Find the biaxial strain in the (001) plane for which the strain normal to the plane of Ti2AlGa (Pmmm) equals 1.75 %, within 0.20 %. The calculations use PBE and run in GPAW 26.7.0. The allowed settings are -2, -1, +1 and +2 %. We cannot run a calculation at any other setting.

We start at -1 %. The result is 0.81 %. The value so far is too low. We know that a crystal that is stretched in a plane usually gets thinner across it. So the next setting is -2 %, on the side this points to. It gives 1.86 %.

This is within the tolerance, so the search ends. Between the runs, interpolation puts the exact value of 1.75 % at about -1.90 %.